# Searching crystals that contain rhodium for a target maximum zone-centre phonon frequency without LO shift

The target is a maximum zone-centre phonon frequency without LO shift of 221.39 cm⁻¹, with a tolerance of 7.00 cm⁻¹. We compute candidates from 11 crystals that contain rhodium one after the other, using PBEsol in the unnamed code. Each candidate comes with a known mean atomic mass, as listed here:

| candidate | mean atomic mass (u) |
|---|---|
| AlRh2Mo (P4/mmm) | 82.2 |
| NbGaRhRu (P4mm) | 91.7 |
| NbPtRh2 (P4/mmm) | 123.5 |
| RhW (P4/mmm) | 143.4 |
| Cu2PtRh (P4/mmm) | 106.3 |
| AgRhRu2 (P3m1) | 103.2 |
| BaSrRh4Ge4 (C2/m) | 92.7 |
| In2CuRh (P4/mmm) | 99.0 |
| HfAlCoRh (P4mm) | 91.8 |
| Al3Rh (P6_3/mmc) | 46.0 |
| NbRhIr2 (P4/mmm) | 145.1 |

Among crystals that contain rhodium, a higher mean atomic mass has mostly gone together with a lower maximum zone-centre phonon frequency without LO shift in earlier results, and the search makes use of this.

We begin with In2CuRh and find 177.57 cm⁻¹. To raise the result, we pick AlRh2Mo, whose mean atomic mass is lower at 82.2 u. The calculation gives 347.18 cm⁻¹. Drawing a straight line through the last two results, we expect the target at a mean atomic mass of about 94.7 u. The nearest candidate left is BaSrRh4Ge4 (92.7 u), which yields 263.26 cm⁻¹. We end the search after three runs with no crystal found. Applied to the values obtained, the rule that guides the search requires a mean atomic mass between 92.7 u and 99.0 u. All untried candidates lie outside this window. The closest value is BaSrRh4Ge4's, 263.26 cm⁻¹.